The strain along [110] under uniaxial stress at which GaIn7Sb8 (P-4m2) reaches a chosen transverse strain

For GaIn7Sb8 (P-4m2), the transverse strain is to be brought to 0.29 %, within 0.06 %, by choosing the strain along [110] under uniaxial stress. Calculations with r2SCAN in VASP at different settings settle the question. Here the available settings are -1.6, -0.8, +0.8 and +1.6 %, and results exist for no others.

The first run, at +1.6 %, gives -0.53 %. As the value we have is too low, we use the fact that a crystal that is stretched in one direction usually shrinks across it to decide where to go next. This points to +0.8 %, for which the calculation gives -0.28 %. On a straight line through the last two points, the target lies at about -1.02 %. The closest setting we can use is -0.8 %, and there the result is 0.30 %. With this result inside the tolerance, the search is finished.